Objective: find the strain along [111] under uniaxial stress at which the phonon-limited electron mobility at 300 K across the stress of MgO (rock salt) reaches 312.2 cm²/(V s) within 0.5 cm²/(V s). Each run is an r2SCAN calculation in VASP. For the mobility, the bands were fitted to HSE06 in VASP, and the electron–phonon couplings come from a GGA in Quantum ESPRESSO. Runs are available only at the following settings: 0, +0.75, +1.5 and +2.25 %.

First run: setting 0 %, result 321.1 cm²/(V s).

Run 1 was made at an extreme setting, and its result was too high. The search therefore continues on one side only, with +1.5 %. Result: 311.1 cm²/(V s).

Since the results at 0 % and +1.5 % bracket the target, +0.75 % is chosen next. Result: 312.4 cm²/(V s).

This meets the target within the tolerance, which concludes the search.

Interpolation between the runs gives exactly 312.2 cm²/(V s) at about +0.865 %.

The table records each run in the sequence in which it was performed.

| strain (%) | phonon-limited electron mobility at 300 K across the stress (cm²/(V s)) |
|---|---|
| 0 | 321.1 |
| 1.5 | 311.1 |
| 0.75 | 312.4 |